Our goal is a crystal with a formation energy of -0.608 eV/atom, within 0.040 eV/atom, among 9 crystals of space group Im-3m. With LAK in VASP, we calculate one candidate at a time until we find one. From earlier calculations we know the volume per atom of each candidate, and these values are collected in the table that follows.

```
candidate	volume per atom (Å³)
Al4RuOs3	13.623
ZrGa3Ir4	15.339
Cs4CdPb3Br12	40.661
Cs4GePb3Br12	40.809
AlGa3Ir4	14.023
Al4Ru3Os	13.638
Ga3Ir4Si	14.003
Cs4CaPb3Br12	41.302
Cs4SnPb3Br12	42.206
```

We can guide the search with a trend seen in earlier results for crystals of space group Im-3m: where the volume per atom is larger, the formation energy is mostly lower.

The calculation for Ga3Ir4Si, our first candidate, yields -0.369 eV/atom. Because the value is above the target, we look for a larger volume per atom and take ZrGa3Ir4 (15.339 Å³). Its result is -0.575 eV/atom. The search among the crystals is complete, since this one meets the target of -0.608 eV/atom.